Finding the biaxial strain in the (110) plane that gives FeCo (CsCl type) a chosen volume per atom

Below, the biaxial strain in the (110) plane is varied for FeCo (CsCl type) until its volume per atom lies within 0.1 Å³ of 12.2 Å³. The calculations were done in the unnamed code with r2SCAN. Calculations are available only at the following settings: 0, +1.5, +3 and +4.5 %.

The first run, at 0 %, gives 11.4 Å³. The value so far is too low. Since stretching a crystal usually gives it more volume, the next run moves to +3 %, which gives 11.9 Å³. A linear estimate from the last two runs puts the target near +4.8 %. We use the closest available setting, +4.5 %, and get 12.2 Å³. That is close enough to the target of 12.2 Å³, and the search ends after three runs.